The question here is at which strain along [001] under uniaxial stress the mean nearest-neighbour distance of WMoN2 (Pmm2) comes to 2.1518 Å, to within 0.0005 Å. Calculations with MACE-MPA-0 in MACE are used to find it. We are restricted here to a fixed set of settings, namely -3.6, -2.4, -1.2 and 0 %.

A first run at −2.4 % gives a value of 2.1576 Å.

We know that stretching a crystal usually moves its atoms apart. With the current value too high, this points to −3.6 % as the next setting, and the run there gives 2.1519 Å.

Since this falls within the tolerance, the search ends after two runs.